**The product of resistivity and mean free path of Ta2C (CdI2 type) as a function of pressure**

To establish the pressure that gives Ta2C (CdI2 type) a product of resistivity and mean free path of 22.140 ×10⁻¹⁶ Ω m², within 0.030 ×10⁻¹⁶ Ω m², a series of PBEsol calculations is run in VASP. Calculations are available only at 0, 3, 6 and 9 GPa.

The search begins at 0 GPa, where the result is 22.701 ×10⁻¹⁶ Ω m². A value that is too high at the very edge of the range leaves only one direction open. Accordingly, 6 GPa is tried next, with a result of 22.291 ×10⁻¹⁶ Ω m². The last two results, joined by a straight line, point to about 8.2 GPa. The nearest available setting is used, at 9 GPa, and gives 22.161 ×10⁻¹⁶ Ω m². With 22.161 ×10⁻¹⁶ Ω m² at 9 GPa, the target is met. In total, three runs were needed.